Which of the films that contain sulfur has the ionisation energy we are after

Which of the 10 films that contain sulfur has an ionisation energy of 6.0 eV, give or take 0.1 eV? I checked one candidate at a time with PBE calculations in GPAW.

From calculations done before, the mean nearest-neighbour distance of each candidate is as follows:

```
candidate         crystal structure                   film  mean nearest-neighbour distance (Å)
Cs2Rb2Se3S3(010)                 Cm                 11.9 Å                                 2.72
Si3S2O4(100)                      –  8 Å, S at the surface                                 1.74
LiAlS2(11-20)                   R3m                  9.5 Å                                 2.23
Ge4Se5S3(100)                    C2                 10.2 Å                                 2.31
Ge4SnTe4S(010)                   Cm                  4.2 Å                                 2.71
Sn2SeS(100)                  Pmn2_1                  6.2 Å                                 2.57
CdHgS2(11-20)                  P3m1                  6.3 Å                                 2.50
LiGaS2(11-20)                   R3m                  7.2 Å                                 2.35
CuAsS(010)                     Pnma                  3.8 Å                                 2.24
PbS(001)                  rock salt                 12.0 Å                                 2.74
```

Among films that contain sulfur, a larger mean nearest-neighbour distance has mostly gone with a lower ionisation energy in earlier results. That steered which candidate I picked next.

I started with Cs2Rb2Se3S3(010), which gave 4.4 eV.

Since the result was too low, I moved to a crystal with a smaller mean nearest-neighbour distance, LiAlS2(11-20) (2.23 Å), and got 5.9 eV.

That puts it within the tolerance, so I stopped the search with this crystal.